Here the aim was a Young's modulus of 52 GPa, within 6 GPa, among 10 crystals that contain manganese. Each candidate was calculated in turn at the MACE-MPA-0 level in MACE 0.3.16. The volume per atom of each candidate, known from earlier calculations, is listed in the following table.

```
candidate    structure  volume per atom (Å³)
MnPd3       Cu3Au type                15.397
MnZn2CdO4           Pm                13.907
La2MnGa6         Fm-3m                20.309
Mn2TeSe          P-4m2                29.599
MnFe2Pd          P-6m2                12.492
LaScMn2O6        P-3m1                13.078
Sr2ScMnO5F        Pmmm                12.922
ScMnCo            Amm2                13.892
MnCoNi3Pt3        P4mm                13.284
MnCdTe2           C2/m                26.749
```

For crystals that contain manganese, earlier results indicate that the Young's modulus is mostly lower where the volume per atom is larger. This served as a guide in the search.

The first candidate, MnFe2Pd, gives a Young's modulus of 128 GPa. With the value above the target, we turned to La2MnGa6, whose volume per atom is larger at 20.309 Å³, giving 101 GPa. Being too high, the value calls for a larger volume per atom. For MnCdTe2, with 26.749 Å³, the result is 49 GPa. The search among crystals stopped here, with the sought crystal identified after three runs.